## Finding the pressure that gives AlInAs2 (P-4m2) the mean nearest-neighbour distance we want

Suppose we want the mean nearest-neighbour distance of AlInAs2 (P-4m2) to be 2.476 Å, give or take 0.001 Å. What pressure is needed? Calculations with PET-MAD-S 1.6+D3(BJ), using UPET, will tell us. Each calculation has to use one of the settings listed here: 0, 0.5, 1 and 2 GPa.

We begin at 0 GPa, which gives 2.502 Å. With the value currently too high, we can use the fact that pressure usually brings the atoms closer together. This points us to 0.5 GPa, which gives 2.495 Å. Fitting a straight line to the last two runs puts the target at about 1.86 GPa. Running at the nearest available setting, 2 GPa, we obtain 2.477 Å. This is within the tolerance, so the search ends here.

To sum up, the following table gathers the runs described so far, listed in the order in which they were done.

| pressure (GPa) | mean nearest-neighbour distance (Å) |
|---|---|
| 0 | 2.502 |
| 0.5 | 2.495 |
| 2 | 2.477 |